This search determines the biaxial strain in the (110) plane that brings the volume per atom of ZnCu (CsCl type) to 12.15 Å³, within 0.03 Å³. Calculations use vdW-DF-cx and are performed in SIESTA. Runs are available only at the following settings: -3.6, -2.4, -1.2 and 0 %.

The first run is made at 0 % and gives 12.34 Å³. Because stretching a crystal usually gives it more volume, and the value obtained so far is too high, the search moves to −1.2 %. This run gives 12.16 Å³. The tolerance is met. No further runs are made.